For B2PN (R3m) I look for the strain along [0001] under uniaxial stress that brings the band gap to 0.38 eV, give or take 0.01 eV, using rev-vdW-DF2 in CP2K. Runs are possible at 0, +0.8, +1.6 and +2.4 % only, so I have to work with those points.

The first setting I try is 0 %. Result: 0.50 eV. Result of the first run too high, and that run used the extreme setting at its end of the range. So I can only move one way. +0.8 % gives 0.44 eV. Taking the last two points as a straight line puts the target at roughly +1.60 %, so I go to +1.6 %, the nearest setting. It gives 0.38 eV. The result matches the target of 0.38 eV closely enough, so I end the search.